Screening crystals that contain silicon for a specified formation energy

Calculations with PBE+U in VASP were used to find, among 12 crystals that contain silicon, one whose formation energy is -2.59 eV/atom, within 0.10 eV/atom. One candidate was calculated at a time.

From earlier calculations, the following values of volume per atom are available for the candidates:

| candidate | structure | volume per atom (Å³) |
|---|---|---|
| GdGaNi2Si2 | Cmcm | 15.36 |
| MnTl2SiO5 | P4/nmm | 14.59 |
| Eu2Tb3Si3B | P6_3/mcm | 24.10 |
| EuPd2Si | Pnma | 19.12 |
| GdW4Si2 | Pnnm | 18.16 |
| GdRh6Si4 | P-6m2 | 14.74 |
| Eu3Tl4Si6 | P-3m1 | 26.00 |
| Gd4Ga6NiSi6 | Im-3m | 18.29 |
| SrMnSi2O6 | C2/c | 12.54 |
| Na2Mn5Si4O14 | P1 | 12.83 |
| BaFe2Si2O8 | P-3c1 | 16.07 |
| GdTbPt2Si4 | Immm | 18.33 |

For crystals that contain silicon, a larger volume per atom has been found in earlier results to go mostly with a higher formation energy. The choice was guided by this.

First, SrMnSi2O6 was calculated, with a result of -3.11 eV/atom.

To bring the result up, MnTl2SiO5 was taken next, as its volume per atom of 14.59 Å³ is larger. It gave -1.90 eV/atom.

A linear estimate from the last two results places the target at a volume per atom of about 13.42 Å³. The nearest remaining candidate is Na2Mn5Si4O14, at 12.83 Å³, which gave -2.65 eV/atom.

The tolerance is met, so this is the crystal that was being looked for.